Using PBEsol in VASP, I searched for the share of V replaced by W that gives V (bcc) a density of 14.0 g/cm³, within 0.6 g/cm³. Only the settings 0, 25, 50, 75 and 100 % can be calculated here.

The first run, at 75 %, gives 16.7 g/cm³. This is above the target, and one run does not show which way to move. A second run at 25 % gives 10.3 g/cm³. Drawing a straight line through the last two results, I expect the target at about 54 %. At 50 %, the nearest setting, I get 13.7 g/cm³. With this, the search is done. The result is within the tolerance, and it took three runs.

Here is the complete set of runs, in the sequence in which I performed them.

```
share replaced (%)  density (g/cm³)
75                             16.7
25                             10.3
50                             13.7
```